Target longitudinal speed of sound in crystals of space group I4mm

Using PET-OMAD-S in UPET, the longitudinal speed of sound is calculated for candidates from 11 crystals of space group I4mm in turn until one lies within 0.10 km/s of 6.96 km/s.

The volume per atom of each candidate is known from earlier calculations and is listed below.

| candidate | volume per atom (Å³) |
|---|---|
| ZrTiVN3 | 10.0 |
| Sr4H4BrCl3 | 19.3 |
| Nb2VCN2 | 10.1 |
| Zr3Hf3WN7 | 11.3 |
| Zr2NbCN2 | 11.6 |
| MoSiGe | 14.0 |
| K4Li4SeS3 | 21.7 |
| Hf2NbCN2 | 11.4 |
| ZrTiMoN3 | 10.4 |
| Zr2Hf2Si4SeS3 | 16.7 |
| Ti2NbCN2 | 9.9 |

The candidates are crystals of space group I4mm. For such crystals of space group I4mm, earlier results link a larger volume per atom with a lower longitudinal speed of sound in most cases. The choice relies on this link.

1. Starting with Hf2NbCN2, the result is 6.28 km/s.
2. Below target. Next is Ti2NbCN2, chosen for its smaller volume per atom (9.9 Å³), with the result 8.75 km/s.
3. On a linear estimate, the target corresponds to a volume per atom of about 11.0 Å³. Among the candidates not yet tried, Zr3Hf3WN7 is closest with 11.3 Å³. Its result is 6.14 km/s.
4. Joining the two most recent results by a straight line indicates a volume per atom of about 10.9 Å³. Among those left, ZrTiMoN3 (10.4 Å³) lies nearest and gives 7.06 km/s.

The result matches the target of 6.96 km/s within the tolerance, so this crystal is the one sought.